Finding the strain along [100] under uniaxial stress at which La2MnSnO6 (C2/m) has the required transverse strain

For La2MnSnO6 (C2/m), the strain along [100] under uniaxial stress that gives a transverse strain of -0.6 %, within 0.1 %, is sought here with PBEsol in VASP. Calculations can be carried out only at the following settings: -2, -1, +1 and +2 %.

The search starts at +1 %, which gives -0.3 %. Because a crystal that is stretched in one direction usually shrinks across it, a value that is too high indicates which side to search next. The choice is +2 %, giving -0.6 %. That result lies within the tolerance, so the search stops here after two runs.